# Search over biaxial strain in the (001) plane for a target density in AlNi (CsCl type)

This search aimed to find the biaxial strain in the (001) plane that brings the density of AlNi (CsCl type) to 5.878 g/cm³, within 0.007 g/cm³. All runs used PBE in VASP. Only the settings -1.5, -0.75, 0, +0.75 and +1.5 % were available for the runs.

Starting at +1.5 %, we obtained 5.801 g/cm³. Because stretching a crystal usually lowers its density and the last result was too low, the next setting followed directly: +0.75 %. Its run gave 5.841 g/cm³.

Following a straight line through the last two points, the target should be reached near +0.06 %. We used 0 %, the nearest available setting, and obtained 5.882 g/cm³. It lay within the tolerance, and the search stopped there.

The runs described above are collected in the following table, in the order they were made.

```
strain (%)	density (g/cm³)
1.5	5.801
0.75	5.841
0	5.882
```